A search of point defects in crystals that contain boron for a target maximum gap near the Fermi level

Here we search 8 point defects in crystals that contain boron for one with a maximum gap near the Fermi level of 0.434 eV, accepting a deviation of 0.050 eV. The calculations, made one candidate at a time, use r2SCAN in GPAW.

The following table gives the change in volume per atom for every candidate. These values were obtained in earlier calculations.

```
candidate  crystal structure                      defect  change in volume (%)
Al4BSbAs4                 Cm                    12.5% Zn                 -0.85
Al2B3N5                   Cm                       20% C                  1.86
B6O                     R-3m                       25% N                  0.45
B2PN                   P-4m2   O-doped, cell of 32 atoms                 -2.05
B3AsP2                  Pmm2  Si-doped, cell of 24 atoms                  3.96
BP               zinc blende  Ge-doped, cell of 32 atoms                  0.92
BN               zinc blende  Pb-doped, cell of 54 atoms                  6.70
Al2BP3                  P3m1                    16.7% Se                  0.78
```

To choose among the candidates, we can draw on earlier results for point defects in crystals that contain boron. In these, crystals with a larger change in volume per atom mostly have a larger maximum gap near the Fermi level. Our starting candidate is Ge-doped BP, whose maximum gap near the Fermi level is found to be 1.355 eV. We are above the target, so we look for a smaller change in volume per atom. The choice falls on O-doped B2PN, with -2.05 %, which gives 0.414 eV. This crystal therefore meets the target of 0.434 eV, and the search is complete. It took two runs.